Calculations with PBE in the unnamed code were used to find the pressure giving BaMoO3 (cubic perovskite) a minimum optical phonon frequency of 140.94 cm⁻¹, within 1.00 cm⁻¹. Only the settings 0, 5, 10, 15 and 20 GPa were available for the runs.

A first run at 0 GPa gave 131.68 cm⁻¹. After the first run at an extreme setting gave a value that was too low, the search was limited to settings on one side. The result for 10 GPa was 148.11 cm⁻¹. From the last two runs, a linear estimate pointed to about 5.6 GPa. At 5 GPa, the nearest setting available, the result was 140.40 cm⁻¹. The value lay within the tolerance, which ended the search.

The following table lists the runs in the order they were made.

```json
[
  {"pressure (GPa)": 0, "min. optical phonon at Γ (cm⁻¹)": 131.68},
  {"pressure (GPa)": 10, "min. optical phonon at Γ (cm⁻¹)": 148.11},
  {"pressure (GPa)": 5, "min. optical phonon at Γ (cm⁻¹)": 140.40}
]
```